We want the pressure at which KLiTe (P4/nmm) has a density of 3.324 g/cm³, to within 0.020 g/cm³. The runs below use PBEsol in Quantum ESPRESSO. For this question, the choice is limited to 0, 1, 2 and 4 GPa, since those are the only settings at which runs are possible.

We start at 1 GPa. This gives 3.468 g/cm³. At this point the result is too high. It is known that pressure raises the density. Following that, the next run uses 0 GPa, and the value there is 3.325 g/cm³. This falls inside the tolerance, so no further runs are needed. In total the search took two runs.